## Tuning of NiPSe3 (R-3) toward a target strain normal to the plane by means of the biaxial strain in the (0001) plane

The biaxial strain in the (0001) plane at which the strain normal to the plane of NiPSe3 (R-3) reaches 0.54 %, within 0.10 %, is determined from calculations with r2SCAN+rVV10 in VASP. Runs are possible at -1.5, -0.75, +0.75 and +1.5 % only, and no other settings were considered.

Starting at +0.75 %, the calculation yields -0.45 %. It is known that a crystal that is stretched in a plane usually gets thinner across it. With the value so far too low, -1.5 % was therefore calculated next, giving 0.82 %.

Assuming a linear dependence between the last two points, the target would be reached at about -1.00 %. At -0.75 %, the nearest setting available, 0.34 % is obtained. Between the neighbouring settings -1.5 % and -0.75 %, the calculated values enclose the target of 0.54 %, yet neither is close enough to it. Of the two, -0.75 % is closer, giving 0.34 %. The target is estimated by linear interpolation to be reached near -1.06 %.